This exercise looks for a bulk modulus of 31 GPa, within 5 GPa, among 12 crystals of space group P-43m. Candidates are run one after the other with PET-OMAD-S in UPET.

The table below lists the volume per atom of each candidate from earlier calculations.

| candidate | volume per atom (Å³) |
|---|---|
| Y3ScNi4Bi4 | 21.246 |
| Na2Cd3Te4 | 33.603 |
| Mg4SnN4 | 13.117 |
| Ga4PN3 | 13.337 |
| Al4PN3 | 12.655 |
| B4PN3 | 7.313 |
| YSc3Pt4Sb4 | 21.537 |
| Al3InP4 | 21.570 |
| Zn3HgTe4 | 29.562 |
| Cu3AgI4 | 28.127 |
| B4SbP3 | 12.921 |
| Lu3YNi4Sb4 | 20.051 |

The search is guided by earlier results for crystals of space group P-43m: where the volume per atom is larger, the bulk modulus is mostly lower.

1. The first candidate is Al3InP4. Its bulk modulus comes out as 78 GPa.
2. This is too high, so the next candidate has a larger volume per atom: Zn3HgTe4, with 29.562 Å³. It gives 48 GPa.
3. The value is too high. Na2Cd3Te4, with a larger volume per atom of 33.603 Å³, comes next and gives 29 GPa.

With this result the target of 31 GPa is met, and the search among the crystals is complete.